Here 8 crystals of space group R-3m are screened for a density of states near the Fermi level of 0.49 states/eV per atom, with a tolerance of 0.02 states/eV per atom, by calculating one candidate after the other with mBEEF in VASP 6.6.1.

Earlier calculations already give the mean nearest-neighbour distance for every candidate, as listed here:

| candidate | mean nearest-neighbour distance (Å) |
|---|---|
| Bi | 3.07 |
| InCuSe2 | 2.70 |
| Ta2Al3Pt | 2.62 |
| Ta2Al3Ni | 2.56 |
| InAuSe2 | 2.78 |
| Ta2C | 2.16 |
| Ta2Al3Co | 2.56 |
| InAgSe2 | 2.81 |

In earlier results for crystals of space group R-3m, those with a larger mean nearest-neighbour distance have mostly had a lower density of states near the Fermi level, and this guides the choice here. The first candidate is Ta2Al3Pt, and its density of states near the Fermi level comes out at 0.41 states/eV per atom. The result is too low, so a crystal whose mean nearest-neighbour distance is smaller comes next. That is Ta2Al3Ni (2.56 Å), which gives 0.50 states/eV per atom. That matches the target of 0.49 states/eV per atom, and the search ends after two runs.